Which pressure gives Rh (fcc) a lattice parameter a of 3.7980 Å, to within 0.0020 Å? Runs with PBE in Quantum ESPRESSO settle the question. For this task, you pick your runs from 0, 2.5, 5, 7.5 and 10 GPa and from nothing else.

A first calculation at 0 GPa gives 3.8331 Å. The current value is too high. From physics we know that pressure usually shortens the lattice parameters, so 2.5 GPa is the sensible next choice. It yields 3.8211 Å. A straight line through the two latest points meets the target at roughly 7.3 GPa. At 7.5 GPa, the nearest setting, the result is 3.7987 Å. With this result the search is complete.

All runs from the steps above appear in the next table, in the order in which they were made.

```
pressure (GPa)   a (Å)
0               3.8331
2.5             3.8211
7.5             3.7987
```